We calculate the ionisation energy of 9 films that contain magnesium one by one with HSE06 in VASP until one lands within 0.10 eV of 6.61 eV. The structures are relaxed with PBEsol first and then used as they are. Earlier calculations supply the band gap for every candidate. The table collects these values.

```
candidate         crystal structure                     film  band gap (eV)
MgO(10-10)                 wurtzite                    8.6 Å           4.33
LiMgN(101)                        –  12 Å, Li at the surface           2.12
MgScGa(110)                       –   9 Å, Sc at the surface           0.41
MgHgTeSe(11-20)                 R3m                   11.1 Å           1.72
MgHg2SeS2(11-20)               P3m1                    6.3 Å           2.27
MgZnPI(11-20)                  P3m1                    4.3 Å           3.11
Mg4TeSe3(010)                    Cm                   10.7 Å           3.35
MgCdSnO4(010)                     –  10 Å, Mg at the surface           2.83
Mg5ZnO6(010)                   Cmmm                    6.3 Å           3.81
```

The choice draws on earlier results for films that contain magnesium: where the band gap is larger, the ionisation energy is mostly higher as well. The first candidate is MgZnPI(11-20), with an ionisation energy of 6.07 eV. Below target. Next comes Mg5ZnO6(010), with a larger band gap (3.81 eV), and the result is 5.54 eV. The value for Mg5ZnO6(010) goes the wrong way despite its band gap. The rule of thumb has limits, and the search carries on. To raise the value, we pick a crystal with a larger band gap, MgO(10-10) at 4.33 eV. It gives 6.55 eV. This crystal satisfies the target of 6.61 eV within the tolerance, and the search closes after three runs.